The task is to find, among 11 crystals that contain cadmium, one whose formation energy is -2.10 eV/atom to within 0.04 eV/atom. Each candidate is calculated in turn with PBE in CP2K. The following table gives the volume per atom for each candidate, as obtained in earlier calculations.

\begin{tabular}{lr}
\hline
candidate & volume per atom (Å³) \\
\hline
CdPbTe2 (R3m) & 42.43 \\
Zn3Cd5SeS7 (P3m1) & 24.53 \\
Cd5HgTe3S3 (P3m1) & 31.59 \\
CdAuSi8 (Cmmm) & 18.47 \\
Cd4TeSe3 (Amm2) & 31.78 \\
HgCdSe2 (P-4m2) & 30.62 \\
CdSi2SnO7 (C2) & 12.44 \\
Cd2CuO3 (Immm) & 12.74 \\
MgCdS2 (R-3m) & 19.75 \\
CdTe (rock salt) & 29.16 \\
Cs2Cd3P2Se (P6/mmm) & 56.02 \\
\hline
\end{tabular}

Earlier results for crystals that contain cadmium suggest a trend: a larger volume per atom usually comes with a higher formation energy. The choice of candidates follows this trend.

Our first calculation is for Cd4TeSe3, with a result of -0.57 eV/atom.

Since we are above the target, we move to a smaller volume per atom. The candidate is CdSi2SnO7 (12.44 Å³), and it gives -2.08 eV/atom.

This crystal is the one we were looking for, since its result lies within the tolerance of the target.